This section finds the biaxial strain in the (001) plane that gives PHF2 (P2_12_12_1) a minimum direct gap of 3.251 eV. The tolerance is 0.020 eV. r2SCAN+D3(BJ) calculations in VASP are used. Runs are possible only at -2, -1, 0, +1 and +2 %.

We start at 0 %. The result is 3.433 eV. The result exceeds the target. With one point the direction is unknown, so we try +1 %, which gives 3.517 eV. A linear estimate from the last two runs puts the target near −2.2 %. We run at −2 %, the closest setting, and get 3.259 eV. The target is met within the tolerance, and the search is complete.